A search for a wanted density among crystals that contain titanium

We search 13 crystals that contain titanium for one with a density of 8.80 g/cm³. A deviation of up to 0.10 g/cm³ is accepted. Each candidate is calculated in turn with MACE-MPA-0 in MACE. The following table gives one known value per candidate, the mean atomic mass.

| candidate | structure | mean atomic mass (u) |
|---|---|---|
| ZrHf2TiO8 | P-4m2 | 52.01 |
| TiMo3 | R-3m | 83.93 |
| K2CaTiO4 | Pmm2 | 28.77 |
| HfTiO4 | Pmmn | 48.39 |
| TiNbSi4 | F222 | 42.19 |
| Ti4SiGe3 | Cm | 54.68 |
| La2TiFeO6 | P4/mmm | 47.75 |
| TiNiSiGe | Pmn2_1 | 51.82 |
| TiNiSiGe | Pm | 51.82 |
| Ti3VCN3 | Amm2 | 31.07 |
| TiZnO3 | R-3 | 32.25 |
| Ti8Si5Ge3 | Cm | 46.33 |
| SrCaTiMnO6 | Pmmm | 32.65 |

Within crystals that contain titanium, crystals with a higher mean atomic mass mostly show a higher density. This comes from earlier results. It guides which candidate we try.

The search begins with TiNiSiGe (Pm), which gives 6.00 g/cm³. The value is too low. We therefore choose a crystal with a higher mean atomic mass. That crystal is TiMo3, with 83.93 u. It gives 8.78 g/cm³. This value is close enough to 8.80 g/cm³. The search is complete after two runs.